### Matching a wanted volume per atom among crystals that contain lead

We have 11 crystals that contain lead and want one with a volume per atom of 38.0 Å³, allowing 0.8 Å³. Calculations with PBE in the unnamed code are made for one candidate at a time. We start from the mean atomic mass of the candidates, known in advance and given in the following table.

| candidate | mean atomic mass (u) |
|---|---|
| PbTe (CsCl type) | 167 |
| Fe2PbO (P4/nmm) | 84 |
| Sn3PbO4 (I4mm) | 78 |
| Ru2Pb (P6/mmm) | 136 |
| ZrPb2O3 (P6/mmm) | 92 |
| Pb4O (Pm-3m) | 169 |
| Si3Pb (P6_3/mmc) | 73 |
| SnPb3S4 (Fmm2) | 109 |
| PbS (I4mm) | 120 |
| Pb4TeSe3 (Pm-3m) | 149 |
| Li3Hf3Pb (P6mm) | 109 |

Earlier results for crystals that contain lead show that those with a higher mean atomic mass mostly have a larger volume per atom. We use this to guide the choice.

Starting with Li3Hf3Pb, we obtain 19.5 Å³.

The result is below the target. We therefore try Pb4O, with a higher mean atomic mass of 169 u, and obtain 42.9 Å³.

By a straight-line estimate, we want a mean atomic mass of about 156 u. The remaining candidate closest to this is Pb4TeSe3, at 149 u, and it gives 31.5 Å³.

A linear estimate from the last two results points to a mean atomic mass of about 160 u. Of those left, PbTe is nearest at 167 u. It gives 32.0 Å³.

With four runs completed, the search has found nothing, and it is worth seeing why it stops. The rule guiding the search, applied to the results so far, calls for a mean atomic mass between 167 u and 169 u when aiming at 38.0 Å³. No untried candidate falls between those values. The closest we came was 42.9 Å³, for Pb4O.